We look for the pressure that brings the mean nearest-neighbour distance of Ga3Au (Pm-3n) to 2.655 Å, allowing a deviation of 0.004 Å. The runs are r2SCAN calculations carried out in VASP. Calculations are available only at 0, 2.5, 5 and 10 GPa, so the answer has to be chosen from among these settings.

The search opens with a run at 0 GPa, which gives 2.679 Å.

We know that pressure usually brings the atoms closer together. With the value so far too high, this tells us to continue with 2.5 GPa, and that run yields 2.652 Å.

This is within the tolerance, so the search ends here after two runs.